The aim was to find, among 12 crystals that contain yttrium, a crystal whose Fermi velocity is 8.95 ×10⁵ m/s to within 0.30 ×10⁵ m/s. Each candidate was calculated separately using r2SCAN+rVV10 in VASP. The mean nearest-neighbour distance of each candidate is known from earlier calculations and is listed below.

```
candidate	structure	mean nearest-neighbour distance (Å)
Y2C	R-3m	2.48
YSe	rock salt	2.87
Y2B	R-3m	2.60
YAl3	Cu3Au type	2.99
YCd3	Fm-3m	3.07
YTl3	Cu3Au type	3.33
YCl	zinc blende	2.68
YIn	CsCl type	3.24
YAu2	I4/mmm	2.99
YAlAs2	P4/mmm	2.79
Y2Si	R-3m	2.84
YPdSn	half-Heusler	2.86
```

As a guide, earlier results for crystals that contain yttrium suggest that a larger mean nearest-neighbour distance usually goes with a higher Fermi velocity, and candidates are chosen on that basis.

For the first candidate, Y2C, the Fermi velocity comes out as 2.26 ×10⁵ m/s.

Since the result is below the target, I chose a crystal with a larger mean nearest-neighbour distance, namely YCd3 (3.07 Å), which gave 9.11 ×10⁵ m/s.

That matches the target of 8.95 ×10⁵ m/s, so this crystal is the one looked for.